# A wanted elastic constant C12 among crystals that contain zinc

Task: among 8 crystals that contain zinc, find one with an elastic constant C12 of 46 GPa, within 1 GPa. I compute one candidate at a time, using Stillinger-Weber in LAMMPS 22 Jul 2025.

From previous calculations, the candidates have the following volumes per atom:

| candidate | structure | volume per atom (Å³) |
|---|---|---|
| Zn4CdSe4S | R3m | 23.1 |
| Zn2CdHgS4 | R3m | 22.2 |
| Zn3HgTe4 | P3m1 | 29.6 |
| ZnCdSeS | R3m | 23.8 |
| ZnCd2S3 | I-4m2 | 23.0 |
| Zn3Cd2Se4S | R3m | 24.1 |
| ZnHgS2 | R3m | 22.3 |
| ZnHg6Te6Se | R3m | 31.9 |

I rely on a trend seen in earlier results for crystals that contain zinc: a larger volume per atom usually means a lower elastic constant C12.

I begin with ZnCdSeS and get an elastic constant C12 of 41 GPa.

Too low a result was obtained, and the next candidate, Zn2CdHgS4, was picked for its smaller volume per atom of 22.2 Å³. Its result is 59 GPa.

The last two results, joined by a straight line, point to a volume per atom of about 23.4 Å³. I pick Zn4CdSe4S, at 23.1 Å³, and get 46 GPa.

This crystal fits, which ends the search.